To find the strain along [1-100] under uniaxial stress that brings the mean nearest-neighbour distance of Fe3Se2S (P-6m2) to 2.3972 Å (tolerance 0.0050 Å), we ran a series of PBE calculations in VASP 6.6.1. Within this study, runs can be made at -2.4, -1.6, -0.8 and 0 % and at no other setting.

The first run, at -1.6 %, gives 2.4086 Å.

At this stage the result was too high. It is known that stretching a crystal usually moves its atoms apart, so -2.4 % was chosen next, giving 2.3828 Å. Between the adjacent settings -2.4 % and -1.6 % the result passes through the target of 2.3972 Å, yet neither falls within the tolerance. -1.6 % gives the nearest value, 2.4086 Å. Interpolating linearly, the target would be met at about -1.95 %.